**SrTiO3 (cubic perovskite): mean nearest-neighbour distance controlled by biaxial strain in the (001) plane**

We sought the biaxial strain in the (001) plane at which the mean nearest-neighbour distance of SrTiO3 (cubic perovskite) reaches 2.117 Å within 0.001 Å, using PBEsol calculations in VASP 6.6.1. Calculations are available only at the following settings: 0, +1.5, +3 and +4.5 %.

The search started at +4.5 % with a result of 2.133 Å.

Because stretching a crystal usually moves its atoms apart, a value that is too high indicates on which side the target lies. The next run was therefore made at +1.5 % and yielded 2.116 Å.

The tolerance is thus satisfied, and the search terminates after two runs.

By interpolation, the setting that would give exactly 2.117 Å is estimated at about +1.68 %.